The strain along [010] under uniaxial stress at which MgZnSiO4 (Imma) reaches the wanted band gap

Our aim was to tune the strain along [010] under uniaxial stress until the band gap of MgZnSiO4 (Imma) came within 0.020 eV of 3.901 eV. All runs were done in GPAW with r2SCAN. The runs were limited to -2.4, -1.2, 0, +1.2 and +2.4 %, so no other settings were available to us.

We started at +2.4 % and got 3.815 eV. The value from the first run, at the extreme setting, was too low. With only one direction left to go, we moved on to +1.2 %. This run gave 3.904 eV. That lies within the tolerance of the target, so no more runs are needed.